Using MACE-MPA-0 in MACE, we look for the strain along [010] under uniaxial stress at which the volume per atom of Ti2WSi2Ge4 (C2) equals 15.090 Å³ to within 0.010 Å³. The choice is limited to 0, +0.8, +1.6 and +2.4 %. Runs at other settings are not possible.

The first run, at +1.6 %, gives 15.173 Å³. The result so far is too high, and stretching a crystal usually gives it more volume. On that basis the search continues with +0.8 %, which returns 15.090 Å³. This is within the tolerance, so the search ends here.